This search covers 9 crystals that contain zinc. We seek a minimum direct gap of 1.584 eV within 0.200 eV. Each candidate is calculated in turn with HSE06 in the unnamed code. Structural relaxation was done separately, with PBEsol.

The known mean atomic masses of the candidates are as follows.

| candidate | mean atomic mass (u) |
|---|---|
| ZnF2 (rutile) | 34 |
| ZnCu2GeSe4 (I-42m) | 73 |
| MgZnO2 (C2/m) | 30 |
| Mg3Zn2Hg3Se8 (Cmm2) | 90 |
| MgZnGe2O6 (R3) | 33 |
| MgZn3O4 (P3m1) | 36 |
| ZnBeGeSnP4 (I-4) | 49 |
| Zn4Cd3SnO8 (Cm) | 53 |
| ZnHgTeSe (R3m) | 118 |

Earlier results for crystals that contain zinc show that a higher mean atomic mass mostly goes with a smaller minimum direct gap. This guides the choice. The first candidate is ZnHgTeSe. Its minimum direct gap comes out at 0.644 eV. Below the target, the search moves to a lower mean atomic mass and takes Mg3Zn2Hg3Se8 (90 u). This gives 1.581 eV. This crystal is the one sought, and the search stops.